### Minimum direct gap across crystals of two elements: locating a target value

To find a crystal with a minimum direct gap of 4.22 eV within 0.10 eV among 9 crystals of two elements, candidates are calculated one after another with revPBE in GPAW.

The following table collects the volume per atom of each candidate from earlier calculations.

| candidate | volume per atom (Å³) |
|---|---|
| AlAs (wurtzite) | 23.98 |
| MgF2 (fluorite) | 10.74 |
| Si3Ge (P-3m1) | 21.56 |
| CeO2 (fluorite) | 13.87 |
| Si3Ge (P-4m2) | 21.57 |
| SiC (P6_3mc) | 10.67 |
| MgO (zinc blende) | 12.57 |
| MgO (wurtzite) | 12.49 |
| ZrO2 (P4_2/nmc) | 11.68 |

For crystals of two elements, earlier results link a larger volume per atom with a smaller minimum direct gap in most cases, which indicates where to look next. First, Si3Ge (P-4m2) is calculated, giving a minimum direct gap of 0.76 eV. Since the result falls short of the target, the next choice is ZrO2, whose volume per atom of 11.68 Å³ is smaller. It yields 4.17 eV. The search therefore ends here, with this crystal as the one sought.